Target formation energy: -0.6684 eV/atom, within 0.0800 eV/atom. Candidates: 12 crystals that contain gallium. Calculated one by one, PBEsol, VASP.

Earlier calculations give the volume per atom of each candidate. They are listed below.

```
candidate          volume per atom (Å³)
GaHO2 (R-3m)                      7.766
AlGaIn2S6 (P-6m2)                20.649
GaInTe2 (I222)                   28.518
MgZnGa4O8 (F-43m)                10.428
ScGa3In2N6 (Cm)                  13.118
Sc2Al3GaN6 (Amm2)                 9.584
Ga3PO7 (R3m)                     11.115
Ga6InSb5As2 (R3m)                27.715
La4GaCuO8 (C2/m)                 13.755
AlGa4Sb3P2 (R3m)                 25.250
Ga3In2AsN6 (P3m1)                13.248
Ga5InSb6 (R3)                    29.507
```

Among crystals that contain gallium, earlier results link a larger volume per atom to a higher formation energy in most cases. The choice follows this.

1. Started with MgZnGa4O8. Got -2.0697 eV/atom.
2. This is below the target, so a crystal with a larger volume per atom is next: AlGaIn2S6, with 20.649 Å³. It gives -0.6375 eV/atom.

That matches the target of -0.6684 eV/atom. This is the crystal we looked for.